At which biaxial strain in the (0001) plane does the density of HfSe2 (CdI2 type) reach 7.358 g/cm³, within 0.020 g/cm³? Calculations with rev-vdW-DF2 in Quantum ESPRESSO answer this. The possible settings are -0.75, 0, +0.75 and +1.5 %. Values between them were not calculated.

At 0 %, the first result is 7.491 g/cm³. The result so far was too high. Since stretching a crystal usually lowers its density, the next run used +0.75 %. It gave 7.406 g/cm³.

A straight line through the last two runs reaches the target at about +1.17 %. The nearest available setting is +1.5 %. It gives 7.322 g/cm³. No available setting met the tolerance. The target of 7.358 g/cm³ lies between the results for +0.75 % and +1.5 %, but neither is close enough. The closer result came from +1.5 %, with 7.322 g/cm³. A straight line between the two results reaches 7.358 g/cm³ at about +1.18 %.